The aim is to identify, among 12 crystals of space group Cmmm, a crystal whose volume per atom is 16.57 Å³ within 0.20 Å³. Calculations with PET-OMat-S in UPET are performed on one candidate at a time. The mean atomic mass of each candidate is already known and is listed in the following table.

```
candidate     mean atomic mass (u)
Al2GaPd2Pt                    88.6
TiCoNi2Si8                    37.4
TaZn2                        103.9
ZrHfTi4V2Si8                  49.2
TaW3                         183.1
TiGeO4                        30.7
Fe2CoPd                       69.3
Al4NiPt2Ru                    82.2
ZrHfV2N4                      53.5
CrW                          117.9
TiMnO4                        27.8
TiNb2Co9                      63.7
```

Earlier results for crystals of space group Cmmm show that those with a higher mean atomic mass mostly have a larger volume per atom, and this tendency guides the choice of candidates.

1. The search begins with TiCoNi2Si8, for which the calculation gives 14.16 Å³.
2. As the result is too low, Al2GaPd2Pt is chosen next, its mean atomic mass of 88.6 u being higher. It produces 14.81 Å³.
3. Because this value is below the target, the next calculation concerns CrW, whose mean atomic mass is higher, at 117.9 u. It returns 14.10 Å³.
4. The calculation for CrW departs from the target rather than approaching it. This indicates that other factors besides the mean atomic mass play a part. The search goes on. As the result is too low, TaW3 is chosen next, its mean atomic mass of 183.1 u being higher. It produces 16.60 Å³.

This crystal thus satisfies the condition of the search, which ends here.